Which of 15 crystals that contain sulfur has a volume per atom of 26.0 Å³ within 0.7 Å³ is determined by PBE calculations in the unnamed plane-wave code, one candidate at a time.

Known values of the mean atomic mass for the candidates:

```json
[
  {"candidate": "CuS3", "structure": "P4/mmm", "mean atomic mass (u)": 39.93},
  {"candidate": "Zr2SeS2", "structure": "P4/mmm", "mean atomic mass (u)": 65.11},
  {"candidate": "TaAgS2", "structure": "P6/mmm", "mean atomic mass (u)": 88.23},
  {"candidate": "Cd5HgS6", "structure": "P3m1", "mean atomic mass (u)": 79.58},
  {"candidate": "In2S", "structure": "P6/mmm", "mean atomic mass (u)": 87.23},
  {"candidate": "CdS5", "structure": "I4/m", "mean atomic mass (u)": 45.45},
  {"candidate": "Zr2SeS2", "structure": "P-6m2", "mean atomic mass (u)": 65.11},
  {"candidate": "ScGa5S", "structure": "P6/mmm", "mean atomic mass (u)": 60.80},
  {"candidate": "Hf5S3", "structure": "P-6m2", "mean atomic mass (u)": 123.58},
  {"candidate": "Mg5NiS6", "structure": "P-31m", "mean atomic mass (u)": 31.05},
  {"candidate": "ZnCd2SeS2", "structure": "P-6m2", "mean atomic mass (u)": 72.22},
  {"candidate": "GaSbTe2S", "structure": "Pmmm", "mean atomic mass (u)": 95.75},
  {"candidate": "Na3SF", "structure": "R-3c", "mean atomic mass (u)": 24.01},
  {"candidate": "BeS", "structure": "P6_422", "mean atomic mass (u)": 20.54},
  {"candidate": "CdHgS2", "structure": "P-6m2", "mean atomic mass (u)": 94.28}
]
```

Among crystals that contain sulfur, a higher mean atomic mass has mostly gone with a larger volume per atom in earlier results. The search uses this as a guide.

First, ZnCd2SeS2 is calculated: 25.1 Å³.

Too low, so we move to a higher mean atomic mass: Cd5HgS6, with 79.58 u, gives 26.2 Å³.

This crystal satisfies the target within tolerance and is the one sought.